Question: what pressure gives NiCu5Sn2 (Amm2) a density of 9.20 g/cm³, within 0.03 g/cm³? The runs below use PET-OMat-S as implemented in UPET. I can run calculations only at the following settings: 0, 2.5, 5, 7.5 and 10 GPa.

At 0 GPa, the result is 9.02 g/cm³. My current result is too low, and pressure raises the density. I therefore chose 2.5 GPa and obtained 9.21 g/cm³.

This meets the target within the tolerance, which ends the search after two runs. I estimate by interpolation that exactly 9.20 g/cm³ corresponds to about 2.37 GPa.